## Determination of the strain along [001] under uniaxial stress that gives SrCuO2 (Cmcm) a specified density

For SrCuO2 (Cmcm), the strain along [001] under uniaxial stress is sought at which the density equals 5.436 g/cm³ within a tolerance of 0.005 g/cm³. The density is calculated with WC using SIESTA 5.4.2. Calculations are available only at -3.6, -2.4, -1.2 and 0 %.

Initially, a run is made at 0 %. It returns 5.373 g/cm³. Stretching a crystal usually lowers its density, as is known. As the value so far is too low, the search continues with −1.2 %, which produces 5.406 g/cm³. A linear estimate from the last two runs places the target at about −2.3 %. The run is made at −2.4 %, the nearest available setting, and gives 5.437 g/cm³. This lies within the tolerance, and no further runs are required.